Calculations with PET-OMat-S in UPET were used to find the share of Si replaced by Sn that brings the lattice parameter c of Si3Ge3N8 (Pm) to 7.8965 Å within 0.0400 Å. The computed settings are restricted to 0, 33.3, 66.7 and 100 %.

The initial calculation at 33.3 % yields 8.0429 Å. The result lies above the target. A second run at 66.7 %, needed to establish the direction, gives 8.4535 Å.

The previous change moved the value away from the target. A run on the opposite side, at 0 %, gives 7.8952 Å. This is within the tolerance, and the search ends after three runs. Exactly 7.8965 Å is expected at about 0.3 %, as interpolated between the runs.